A bulk modulus of 141 GPa, within 4 GPa, is the target for a search among 15 crystals that contain indium. Each candidate is calculated in turn with PET-OMat-S in UPET 0.3.1.

Earlier calculations give the mean nearest-neighbour distance of every candidate, as listed in the following table.

| candidate | structure | mean nearest-neighbour distance (Å) |
|---|---|---|
| Sc3Al3In5BN12 | P31m | 1.9410 |
| In3SbAs2 | P3m1 | 2.7225 |
| YSc2In2N5 | R3m | 2.3132 |
| In6SbAs4P | Cm | 2.6566 |
| In4SbP3 | Cm | 2.6098 |
| InB4Sb5 | Cm | 2.3486 |
| GaInSbP | Pmm2 | 2.5587 |
| In2B2SbAs2P | Pmm2 | 2.2889 |
| AlIn4Sb4As | P1 | 2.6982 |
| In2CS | R3m | 2.2998 |
| In8Sb3As5 | Pmm2 | 2.7244 |
| Ga2InN3 | P3m1 | 2.0065 |
| In2Ni2Bi | P3m1 | 2.6819 |
| InRh | CsCl type | 2.8040 |
| ZnIn4NiO8 | F-43m | 2.1002 |

Earlier results for crystals that contain indium show that those with a larger mean nearest-neighbour distance mostly have a lower bulk modulus. For crystals that contain indium, this is used to guide the choice.

The first candidate is InB4Sb5, with a calculated bulk modulus of 76 GPa. With the result too low, Sc3Al3In5BN12 is calculated next, as its mean nearest-neighbour distance of 1.9410 Å is smaller. The value obtained is 146 GPa. A straight line through the last two results puts the target at a mean nearest-neighbour distance of about 1.9701 Å. Of the remaining candidates, Ga2InN3 comes nearest (2.0065 Å) and gives 144 GPa. This is the crystal that was looked for. The search is concluded after three runs.